This search looked for a crystal among 13 crystals that contain hafnium whose shear modulus was 38 GPa to within 4 GPa. Each candidate was calculated separately with SevenNet-0 in SevenNet. Earlier calculations had already given volume per atom for every candidate. These values are listed below.

| candidate | structure | volume per atom (Å³) |
|---|---|---|
| HfV3Si4Ge4 | C222 | 14.62 |
| ZrHfN2 | C2/m | 11.99 |
| HfSi5N8 | Pm | 11.64 |
| HfN | zinc blende | 14.79 |
| LiHf2InO6 | R3 | 12.48 |
| Hf3Fe3Ge2Pb | P-62m | 16.53 |
| Hf2Nb2CrN5 | R3m | 10.93 |
| Hf2TiC3 | P-3m1 | 11.83 |
| Hf2TiP2O | I4/mmm | 16.05 |
| ZrHfCN | P4/mmm | 12.45 |
| Na5Li3HfO6 | R3 | 12.23 |
| HfSiO4 | F-43m | 23.32 |
| HfTiSe4 | Pc | 23.16 |

The choice was guided by earlier results for crystals that contain hafnium: in most of them, a larger volume per atom came with a lower shear modulus. The first candidate was Hf2TiP2O, with a shear modulus of 61 GPa. Being too high, the value called for a crystal with a larger volume per atom. HfTiSe4, at 23.16 Å³, was chosen and gave 22 GPa. To bring the value up toward the target, Hf3Fe3Ge2Pb was taken next for its smaller volume per atom of 16.53 Å³. The result was 39 GPa. This crystal was accepted as the one sought, which ended the search.